Here we search 12 crystals of space group R-3m for one whose electronic permittivity comes to 3.916 within 0.200. Calculations with PBEsol in VASP are run for one candidate at a time.

We begin with what earlier calculations tell us: the band gap of every candidate, shown in the table below.

<table>
<tr><th>candidate</th><th>band gap (eV)</th></tr>
<tr><td>ZrHfO4</td><td>3.4</td></tr>
<tr><td>NaYbTe2</td><td>1.1</td></tr>
<tr><td>ZrSi5N8</td><td>1.5</td></tr>
<tr><td>Cs2HF</td><td>3.1</td></tr>
<tr><td>Ca2SbI</td><td>1.0</td></tr>
<tr><td>Y4HfTi3O14</td><td>3.0</td></tr>
<tr><td>Ca2PBr</td><td>1.4</td></tr>
<tr><td>Zr3Ge3N8</td><td>1.1</td></tr>
<tr><td>Na4TlBrCl4</td><td>3.4</td></tr>
<tr><td>LiYS2</td><td>1.7</td></tr>
<tr><td>RbYTe2</td><td>1.2</td></tr>
<tr><td>ScZn2Al3O8</td><td>3.5</td></tr>
</table>

Earlier results for crystals of space group R-3m show that those with a larger band gap mostly have a lower electronic permittivity. We used this to guide our choice of candidates. First we calculate ZrSi5N8, which gives 6.540. We need to bring the value down, so the next crystal should have a larger band gap. We pick Y4HfTi3O14 (3.0 eV) and get 5.603. That lies above the target, so we move to ScZn2Al3O8, which has a larger band gap of 3.5 eV. The calculation gives 3.791. This crystal fulfils the target of 3.916. It is the one we were looking for, found after three runs.